This entry searches 13 crystals that contain gallium for a band gap of 1.08 eV, allowing a deviation of 0.10 eV. Each candidate is calculated separately with r2SCAN in VASP. As a guide, the table below gives the mean atomic mass, which is known for every candidate:

| candidate | mean atomic mass (u) |
|---|---|
| AlGa2N3 (I-4m2) | 34.74 |
| AlGa5As6 (P3m1) | 68.76 |
| Ga2In3Sb2As3 (R3m) | 95.22 |
| AlGa2AsP2 (P3m1) | 50.55 |
| Ga3Pd7 (C2/m) | 95.41 |
| Mg4Ga2Ag2Se7S (Pm) | 64.83 |
| AlGa2In3Te6 (Cm) | 106.37 |
| ScTaGa2Ag2 (Pmc2_1) | 96.85 |
| YGaO3 (C2/m) | 41.33 |
| GaBAsN (Pmm2) | 42.37 |
| GaInO3 (R32) | 46.51 |
| AlGa4As5 (Cm) | 68.05 |
| V4GaS8 (F-43m) | 40.77 |

Earlier results for crystals that contain gallium show that those with a higher mean atomic mass mostly have a smaller band gap. This guides the choice of candidates.

1. For GaInO3, the first candidate, the calculation yields 2.32 eV.
2. Since the value is too high, AlGa5As6 is calculated next, its mean atomic mass (68.76 u) being higher. The result is 1.07 eV.

Since this result is within the tolerance, the crystal in question is the one looked for.